### The Debye temperature across crystals that contain mercury and a match to the target

Here is how I searched 13 crystals that contain mercury for a Debye temperature of 168.0 K, to within 2.0 K. Each candidate was calculated separately with MACE-MPA-0+D3(BJ) in MACE 0.3.16.

I already had the mean atomic mass for all of them:

| candidate | mean atomic mass (u) |
|---|---|
| Hg2GeSnAsP3 (P1) | 95 |
| MgZnHgTe3 (Cm) | 112 |
| HgCdTe2 (Cm) | 142 |
| CdHgS2 (Cm) | 94 |
| CdHg4Te5 (Imm2) | 155 |
| ZnHgSe2 (R3m) | 106 |
| HgCdSe2 (Cm) | 118 |
| MgZn5Hg2Te4S4 (P1) | 87 |
| MgHgS2 (P3m1) | 72 |
| Ag2HgSiTe4 (I-42m) | 119 |
| SrHgPBr (Pmm2) | 100 |
| Hg4Te3Se (R3m) | 158 |
| ZnCdHg2Te4 (Pmm2) | 136 |

For crystals that contain mercury, previous results suggest that a higher mean atomic mass tends to mean a lower Debye temperature, and I picked candidates accordingly.

The first crystal I calculated was HgCdTe2, which gave 135.5 K.

That was too low. I tried ZnHgSe2 next, with a mean atomic mass of 106 u, which is lower, and found 170.3 K.

From a linear estimate based on the last two results, the target should be near a mean atomic mass of 108 u. The closest remaining candidate is MgZnHgTe3, at 112 u, which gave 167.8 K.

That makes this the crystal I was after, matching 168.0 K closely enough.